Among 8 crystals that contain tin, the target is a band gap of 1.854 eV to within 0.050 eV. Calculations use mBJ in VASP and treat one candidate at a time. Before the property calculations, each structure was relaxed with rVV10.

Already available is the mean atomic mass of every candidate, as shown below.

| candidate | mean atomic mass (u) |
|---|---|
| ZnGe2SnO4 (Pmm2) | 49 |
| HgSnS2 (Pm) | 96 |
| GeSnO2 (P4/nmm) | 56 |
| ZnGeSn2O4 (Pm) | 55 |
| ZnSn3O4 (Pmm2) | 61 |
| Sn4TeSeS2 (Pm) | 93 |
| ZnSnS2 (Pm) | 62 |
| Ge3Sn5O8 (P4mm) | 59 |

Earlier results show a trend for crystals that contain tin. Those whose mean atomic mass is higher mostly have a smaller band gap, and this guides the selection.

First, Ge3Sn5O8 is calculated. Its band gap is 1.039 eV. Since the value is below the target, the next candidate has a lower mean atomic mass: ZnGe2SnO4 at 49 u, giving 1.820 eV. This value matches the target of 1.854 eV within the tolerance, so the search ends with this crystal.